### Search over biaxial strain in the (110) plane for the target strain normal to the plane of CdZnS2 (P-4m2)

The task is to determine the biaxial strain in the (110) plane that brings the strain normal to the plane of CdZnS2 (P-4m2) to 1.1 % within 0.1 %. All runs use PBE+D3 in GPAW. The set of permitted settings is -1, -0.5, +0.5 and +1 %. Runs outside this set are not possible.

A first calculation at +0.5 % returns -0.7 %. A crystal that is stretched in a plane usually gets thinner across it. With the value too low, this points to -1 % as the next setting. Result: 1.4 %. Results at -1 % and +0.5 % bracket the target. The next run is at -0.5 %, which lies between them, and gives 0.7 %. The results for the adjacent settings -1 % and -0.5 % enclose 1.1 %, yet each lies outside the tolerance. The closest result belongs to -1 % and amounts to 1.4 %. Joining the two results by a straight line gives an estimate of about -0.79 % for the target.